The aim is to find the strain along [110] under uniaxial stress that gives TiNiCu (I4mm) a density of 7.773 g/cm³, within 0.007 g/cm³. This is worked out with a series of calculations using LDA in GPAW 26.7.0. The choice is limited to the settings that can actually be calculated, namely -1, 0, +1 and +2 %.

To begin with, a run at 0 % gives 7.814 g/cm³. With the current value too high, we can use a simple physical fact. Stretching a crystal usually lowers its density. Following this, the search moves to +1 % and obtains 7.769 g/cm³. That is close enough, and the search ends. Interpolated between the runs, the precise point for 7.773 g/cm³ lies near +0.91 %.